Question: which of 9 crystals of space group I-42m has a band gap of 0.910 eV, within 0.200 eV? Method: HSE06@PBE in GPAW 26.7.0, one candidate per run. The geometries used here come from an earlier relaxation with PBE. The mean atomic mass of each candidate is already known and listed below.

| candidate | mean atomic mass (u) |
|---|---|
| KAg2PS4 | 51.76 |
| Zr3HfS8 | 59.05 |
| Zr3HfSe8 | 90.33 |
| Li3PSe4 | 45.96 |
| LaGa2BiO6 | 58.33 |
| Zr3HfO8 | 48.35 |
| Li3PTe4 | 70.27 |
| Tl2CdGeTe4 | 138.03 |
| NaLaHf2O6 | 61.49 |

Earlier results for crystals of space group I-42m show that a higher mean atomic mass mostly goes with a smaller band gap. This guides the choice of candidates.

The search starts with Li3PTe4. The result is 1.500 eV.

Above the target. The search turns to Zr3HfSe8, whose mean atomic mass is 90.33 u, a higher value. Its result is 1.536 eV.

The run for Zr3HfSe8 went the wrong way. The mean atomic mass evidently does not settle the outcome by itself. We continue with Tl2CdGeTe4, whose mean atomic mass is higher at 138.03 u, because the last result is too high. This yields 0.859 eV.

The crystal meets the target. No further candidates are needed.